Screening crystals of three elements for a target band gap

Runs with PBE+D3(BJ) in VASP are made on 12 crystals of three elements, one candidate at a time, to find one with a band gap of 2.128 eV to within 0.100 eV. Before these calculations, all structures were relaxed with PBEsol. Below, for each candidate, is its mean atomic mass, which is known beforehand.

| candidate | mean atomic mass (u) |
|---|---|
| SiGeO4 (C2/m) | 27.45 |
| AlGa2Sb3 (P3m1) | 88.62 |
| CdSn5O6 (Cm) | 66.83 |
| Li2SnN2 (P-3m1) | 32.12 |
| InAgO (P-42m) | 79.56 |
| SiGe3O8 (P2/m) | 31.16 |
| CdHg2Te3 (C2) | 149.40 |
| SrCa2F6 (P-3m1) | 31.31 |
| InCuO (P-42m) | 64.79 |
| Cd2PCl (P3m1) | 72.81 |
| Sr2Al5Ga3 (P2) | 51.93 |
| Si3Ge3N8 (C2) | 29.59 |

As a guide: in earlier results for crystals of three elements, a higher mean atomic mass usually came with a smaller band gap.

1. A first run on CdHg2Te3 returns a band gap of 0.465 eV.
2. The value falls short, so we pick InAgO, with a lower mean atomic mass of 79.56 u. Result: 0.000 eV.
3. InAgO went the wrong way, contrary to the rule of thumb. Clearly mean atomic mass does not settle the matter on its own, and we carry on. Since that is too low, Sr2Al5Ga3 is run next for its lower mean atomic mass (51.93 u). It gives 0.000 eV.
4. Too low. Moving to a lower mean atomic mass, we try SiGeO4 (27.45 u), which gives 2.998 eV.
5. Linear estimate from the last two results: a mean atomic mass of about 34.55 u. The closest remaining candidate is Li2SnN2, at 32.12 u, which gives 2.099 eV.

That matches the target of 2.128 eV. Search closed after five runs.